At which biaxial strain in the (001) plane does the volume per atom of Mg2ZnCdS4 (I-42m) reach 22.274 Å³, within 0.030 Å³? Calculations with PET-MAD-S 1.6 in UPET 0.3.1 answer this. The calculations are limited to -2.4, -1.2, 0, +1.2 and +2.4 %.

The run at 0 % comes first and gives 22.448 Å³. Because stretching a crystal usually gives it more volume, a result that is too high points to -2.4 %. That run gives 22.083 Å³. From a straight line through the last two runs, the estimate is -1.1 %. The run at -1.2 %, nearest to it, gives 22.277 Å³. That is within tolerance, so no further run is needed. The search took three runs.